The question is which thickness of a film with (11-20) faces brings the mean nearest-neighbour distance of AlGa2N3 (P3m1) to 1.8847 Å, within 0.0020 Å. It is answered by MACE-MPA-0 calculations carried out with MACE 0.3.16. Runs are available at 4.7, 6.3, 7.9 and 9.5 Å and at no intermediate or further settings.

Starting at 9.5 Å, the calculated value is 1.8879 Å.

The first run used a setting at one end of the available range, and the result was too high. Only settings on one side are therefore left, and 7.9 Å was run next. It gave 1.8833 Å. This is within the tolerance, so the search ends after two runs.